### Screening of crystals of space group P2_1/m for a target band gap

The task is to find which of 11 crystals of space group P2_1/m has a band gap of 5.7 eV, within 0.2 eV. Single-candidate runs with HSE06 in VASP are used. Lattice parameters and atomic positions come from an earlier relaxation with r2SCAN.

Candidates and their known mean atomic mass:

| candidate | mean atomic mass (u) |
|---|---|
| SiGe2Sb4 | 94.3 |
| CsPH2O4 | 28.7 |
| In6Se7 | 95.5 |
| SrTiO3 | 36.7 |
| CoNiSi2 | 43.4 |
| Si5Sn | 43.2 |
| GeSn2N4 | 52.3 |
| MgZnCdO3 | 41.7 |
| Si5Ge | 35.5 |
| BaTiO3 | 46.6 |
| SiSn2N4 | 45.9 |

The selection uses a trend seen in earlier results for crystals of space group P2_1/m: a higher mean atomic mass mostly comes with a smaller band gap. In6Se7 is taken first. Result: 0.5 eV. Below target, so the next choice is BaTiO3, with a lower mean atomic mass of 46.6 u. It yields 5.6 eV. This crystal satisfies the tolerance for the target value 5.7 eV, which ends the search after two runs.